For W2MoO9 (Cmmm), the share of O replaced by S is sought at which the Young's modulus equals 157.89 GPa within a tolerance of 5.00 GPa. The Young's modulus is calculated with PET-MAD-S 1.6 using UPET. Calculations are available only at 33.3, 66.7, 88.9 and 100 %.

At 33.3 %, the starting point, the calculation gives 191.21 GPa.
A value that is too high at the very edge of the range leaves only one direction open. Accordingly, 88.9 % is tried next, with a result of 131.87 GPa.
On a linear estimate from the last two points, the target would be met at about 65 %. A run at 66.7 %, the nearest setting available, gives 157.75 GPa.
The result meets the target of 157.89 GPa within the tolerance, so the search stops after three runs.